At which pressure does the mean nearest-neighbour distance of BaSrZr2O6 (P4/mmm) come to 2.2390 Å, within 0.0020 Å? Calculations with PET-OMat-S, carried out in UPET 0.3.1, are used to answer this. Only the settings 0, 2, 4, 6 and 8 GPa are available for the runs.

The initial calculation at 4 GPa yields 2.2471 Å.

It is known that pressure usually brings the atoms closer together. As the value so far is too high, the next setting lies on the side this indicates, and the run at 6 GPa gives 2.2385 Å.

The target is thus met within the tolerance, and the search concludes after two runs.

Interpolated between the runs, the value 2.2390 Å itself lies at about 5.88 GPa.